## Finding the biaxial strain in the (111) plane that gives Ba4Bi3 (I-43d) the wanted density

The question for this entry: at which biaxial strain in the (111) plane does the density of Ba4Bi3 (I-43d) reach 6.213 g/cm³, within 0.006 g/cm³? We answer it with CHGNet 0.3.0 calculations in the chgnet package. Only -1.5, -0.75, 0, +0.75 and +1.5 % are available as settings for a run.

Starting point: 0 %, which gives 6.185 g/cm³.

The value so far is too low. Since stretching a crystal usually lowers its density, the next setting to try is −0.75 %, which gives 6.213 g/cm³.

That is within the tolerance, so the search ends here.